Among 11 crystals of space group P2/m, a crystal with a longitudinal speed of sound of 4.3 km/s (tolerance 0.1 km/s) is sought. Candidates are calculated one after the other with SevenNet-0 using SevenNet.

Values of the mean nearest-neighbour distance are available for all candidates from earlier calculations. They are set out in the following table.

| candidate | mean nearest-neighbour distance (Å) |
|---|---|
| TaW3 | 2.7519 |
| TiV3O8 | 1.9251 |
| ScInCu2O4 | 1.9263 |
| Zr2HfN3 | 2.2737 |
| Ni2PdPt | 2.6270 |
| NbW2Mo | 2.7485 |
| Au2PdPt | 2.8616 |
| HfTiTa2N4 | 2.1773 |
| Mn3ZnF8 | 2.1173 |
| TaNb3Se8 | 2.5791 |
| MnCoAs2P2 | 2.3030 |

Earlier results for crystals of space group P2/m show that a larger mean nearest-neighbour distance mostly goes with a lower longitudinal speed of sound. This is used to guide the choice of candidates.

The first crystal calculated is ScInCu2O4, with a longitudinal speed of sound of 5.7 km/s. Too high a value calls for a larger mean nearest-neighbour distance, and Zr2HfN3, with 2.2737 Å, is calculated next, yielding 6.6 km/s. For Zr2HfN3, the rule of thumb fails, as the result departs from the target. Other factors besides the mean nearest-neighbour distance must play a part, and the search proceeds. As the value lies above the target, Au2PdPt is selected, having a larger mean nearest-neighbour distance of 2.8616 Å. It gives 3.4 km/s. A straight line through the last two results puts the target at a mean nearest-neighbour distance of about 2.6963 Å. Of the candidates left, NbW2Mo comes nearest, at 2.7485 Å. It gives 4.8 km/s. By a straight line through the last two points, the target lies near a mean nearest-neighbour distance of 2.7889 Å. TaW3, with 2.7519 Å, comes closest and gives 4.3 km/s. The target, 4.3 km/s, is met by this crystal, which is therefore the one sought.